Here the goal is a band gap of 0.62 eV, to within 0.03 eV, and the candidates are 8 crystals that contain germanium. Using SCAN in GPAW, we calculate them one at a time. These calculations start from structures that had already been relaxed with another method, PBEsol. Each candidate's mean atomic mass is known in advance, as the table shows:

```
candidate,structure,mean atomic mass (u)
WMoSi3Ge,Amm2,73
RuGe,P2_13,87
Ti2GeSnO8,P-1,35
SiGe,P3m1,50
SiGe2Pb,P3m1,95
GeSnPbC,P3m1,103
Si2Ge,P-3m1,43
PtIr3Si3Ge,Pm,116
```

Past results for crystals that contain germanium point the way, since a higher mean atomic mass in these crystals has mostly come with a smaller band gap.

PtIr3Si3Ge goes first, and its band gap comes out at 0.00 eV. The result is below the target, so we turn to a crystal with a lower mean atomic mass, namely RuGe (87 u), which gives 0.24 eV. The last two results, joined by a straight line, reach the target at a mean atomic mass of about 41 u. Among the remaining crystals, Si2Ge is nearest with 43 u, giving 0.77 eV. The linear estimate from the last two results is a mean atomic mass of about 55 u. That makes SiGe, with 50 u, the nearest remaining match, and it gives 0.64 eV. That matches the target of 0.62 eV, so this crystal is the one the search was after.